### Finding the biaxial strain in the (100) plane that gives Al2NiCu (P4/mmm) a set in-plane stress

At which biaxial strain in the (100) plane does the in-plane stress of Al2NiCu (P4/mmm) come to 1.09 GPa? We accept results within 0.20 GPa. The calculations use PBE in SIESTA 5.4.2. Only the following settings are possible for the runs: -1, -0.5, +0.5 and +1 %.

The first result, at −0.5 %, is −0.56 GPa. It is known that more stretching needs more tensile stress. The current value is too low, so the next setting was +0.5 %. This run gave 0.96 GPa. That is close enough to the target of 1.09 GPa. The search stops here.